**BiSbTeSe2 (R3m): adjusting biaxial strain in the (0001) plane to reach a given strain normal to the plane**

The task in this entry is to find the biaxial strain in the (0001) plane at which the strain normal to the plane of BiSbTeSe2 (R3m) comes to -1.678 %, with a tolerance of 0.200 %. I use PBE+D3(BJ) in VASP 6.6.1. The available settings are limited to -1.5, -0.75, +0.75 and +1.5 %. No other settings can be run.

At -0.75 % the result is 0.823 %. So far the result is too high. It is known that a crystal that is stretched in a plane usually gets thinner across it. This points me to +1.5 %, and that run gives -1.696 %. With this value inside the tolerance, the search is complete after two runs.